For CdPtH6 (R-3), the pressure that brings the minimum direct gap to 2.124 eV within 0.010 eV was sought through calculations with PBEsol in CP2K 2026.2. Runs are restricted to the settings 0, 1.5, 3 and 6 GPa.

The first run, at 0 GPa, gave 2.342 eV. With the first run placed at the end of the range and its value found to be too high, the settings on one side were excluded. The calculation at 3 GPa followed and gave 2.206 eV. A straight line through the last two runs reaches the target at about 4.8 GPa. The nearest available setting, 6 GPa, gave 2.118 eV. The value agrees with the target of 2.124 eV within the tolerance, and the search was therefore stopped after three runs.

The calculations described above are collected in the table that follows, in the order in which they were made.

```
pressure (GPa)  minimum direct gap (eV)
0                                 2.342
3                                 2.206
6                                 2.118
```